Target band gap of CrCuS2 (R-3m): determination of the required strain along [0001] under uniaxial stress

At which strain along [0001] under uniaxial stress does the band gap of CrCuS2 (R-3m) come to 0.684 eV, within 0.007 eV? This is answered by PBEsol calculations carried out in VASP 6.6.1. Calculations can be carried out only at -3, -2, -1 and 0 %.

The calculation at 0 % yields 0.631 eV.

With the end of the range already tried and found too low, the remaining settings all lay on one side. Of these, -1 % was chosen next. It gave 0.681 eV. This is within the tolerance, and the search ends.